**Dependence of the density of NaInSe2 (R-3m) on the pressure**

To find the pressure for which the density of NaInSe2 (R-3m) is 5.38 g/cm³ (within 0.02 g/cm³), I ran a series of PET-OMAD-S calculations in UPET. Only 0, 1, 2 and 4 GPa can be used as settings.

The first run, at 0 GPa, gives 5.15 g/cm³. At this point the result was too low. It is known that pressure raises the density, so the next run used 1 GPa and gave 5.28 g/cm³.

Drawing a straight line through the two most recent results puts the target at roughly 1.8 GPa. The nearest setting I can use is 2 GPa. It gives 5.39 g/cm³. This falls within the tolerance, which ends the search after three runs.